Finding the biaxial strain in the (0001) plane that gives Ga2In2Se3S (P3m1) a chosen volume per atom

The task here is to find the biaxial strain in the (0001) plane that brings the volume per atom of Ga2In2Se3S (P3m1) to 26.17 Å³, with a tolerance of 0.09 Å³. The answer comes from calculations with PBE+D3(BJ) using VASP. Calculations are available only at the following settings: -2.4, -1.2, 0, +1.2 and +2.4 %.

A first run at +2.4 % yields 26.96 Å³. The value so far is too high. Since stretching a crystal usually gives it more volume, the next setting should lie on the side this indicates, so we try 0 %. It gives 26.11 Å³.

That is close enough to 26.17 Å³, and the search stops after two runs. An interpolation between the runs places a value of exactly 26.17 Å³ at roughly +0.17 %.